**Matching a wanted electron affinity within a set of films that contain chlorine**

The target is an electron affinity of 2.65 eV, within 0.10 eV. There are 12 films that contain chlorine to choose from. Each is calculated in turn with PBE in GPAW. These calculations start from structures relaxed with a different method, PBEsol.

The table below shows the band gap for each candidate. The values come from earlier calculations.

| candidate | crystal structure | film | band gap (eV) |
|---|---|---|---|
| Li2AgCl3(010) | Immm | 10.5 Å | 3.00 |
| Al2Ga2P3Cl3(100) | – | 10 Å, P at the surface | 1.34 |
| Ag2BrCl(11-20) | R-3m | 7.9 Å | 1.05 |
| Na3YCl6(11-20) | R-3 | 3.5 Å | 4.30 |
| Al2Ga2P2NCl3(100) | – | 10 Å, N at the surface | 2.20 |
| Cs2TiBr2Cl4(110) | Imm2 | 18.0 Å | 1.74 |
| Ca2SbCl(11-20) | P3m1 | 9.2 Å | 1.31 |
| NaLiCl2(11-20) | R-3m | 11.3 Å | 4.76 |
| SrCl2(010) | Pnnm | 6.6 Å | 5.15 |
| LiAg2BrCl2(11-20) | P3m1 | 7.7 Å | 2.21 |
| RbKCl2(11-20) | R-3m | 11.3 Å | 4.11 |
| Cd2AsCl(11-20) | P3m1 | 8.8 Å | 0.73 |

We choose candidates using a trend in earlier results for films that contain chlorine. In these, the electron affinity is mostly smaller when the band gap is larger.

1. We start with NaLiCl2(11-20), which gives 1.68 eV.
2. The result is below the target. The next choice is Li2AgCl3(010), with a smaller band gap of 3.00 eV. It gives 2.63 eV.

This crystal meets the target. The search took two runs.